Determination of the pressure that yields a target Drude plasma energy in Pt (fcc)

At which pressure does the Drude plasma energy of Pt (fcc) attain 9.19 eV, within a tolerance of 0.03 eV? This question is addressed by r2SCAN calculations in the unnamed plane-wave code. The set of settings at which runs were possible comprises 0, 5, 10 and 20 GPa and no others.

The first run, at 0 GPa, gives 8.85 eV. A result that is too low at the outermost setting leaves only one direction open. The subsequent run therefore used 10 GPa, for which the value was 9.18 eV. The value thus meets the target of 9.19 eV within the stated tolerance, and the search ends here after two runs.